### A target elastic constant C33 among crystals of space group R-3m

Calculations with SevenNet-0, run in SevenNet 0.13.0, are used here to find which of 11 crystals of space group R-3m has an elastic constant C33 of 353 GPa, within a tolerance of 10 GPa, testing one candidate at a time. The table below gives the volume per atom for each candidate, taken from earlier calculations.

| candidate | volume per atom (Å³) |
|---|---|
| Al4Ni2IrRu | 12.9 |
| Zr2SeN | 16.3 |
| KSbO2 | 17.0 |
| Zr3Mo2 | 19.7 |
| CuBiTe2 | 27.1 |
| Pb2TeSe | 32.8 |
| HfVO4 | 10.0 |
| Pb7Se3S4 | 28.4 |
| YAgF4 | 15.5 |
| NaPd4Sb2 | 20.3 |
| NaAg4P2 | 19.4 |

In earlier results for crystals of space group R-3m, the volume per atom and the elastic constant C33 have mostly moved in opposite directions, so that a larger volume per atom meant a lower elastic constant C33. The search follows this trend.

1. The calculation for Pb7Se3S4, the first candidate, gives 62 GPa.
2. To bring the value up toward the target, we take HfVO4, with a smaller volume per atom of 10.0 Å³. Its result is 350 GPa.

The target of 353 GPa has now been reached closely enough, and this crystal ends the search after two runs.